# Matching a target volume per atom within crystals that contain tin

Task: among 9 crystals that contain tin, find one with a volume per atom of 22.5 Å³, within 0.4 Å³. Method: PBE. Program: VASP. One candidate per run.

Known mean atomic mass of the candidates:

| candidate | structure | mean atomic mass (u) |
|---|---|---|
| GeSnO2 | R-3m | 55.83 |
| Fe8Pt4SiSn4 | I4/m | 101.77 |
| CuAg2Sn | Pmmn | 99.50 |
| Tb2Ni3Sn9 | Cmcm | 111.59 |
| MgZn3SnO6 | R3m | 39.56 |
| GeSn2C | Pmm2 | 80.52 |
| Tl2SnPbI6 | P4/m | 149.61 |
| CoCu2Sn | Cmcm | 76.18 |
| Si2GeSnC2 | Cm | 45.26 |

Guide for the search: in earlier results for crystals that contain tin, the volume per atom is mostly larger where the mean atomic mass is higher. The first candidate, Fe8Pt4SiSn4, gives 15.3 Å³. Too low. So the next candidate has a higher mean atomic mass. This is Tb2Ni3Sn9, at 111.59 u. Result: 22.6 Å³. It matches 22.5 Å³ within the tolerance. The search ends with this crystal.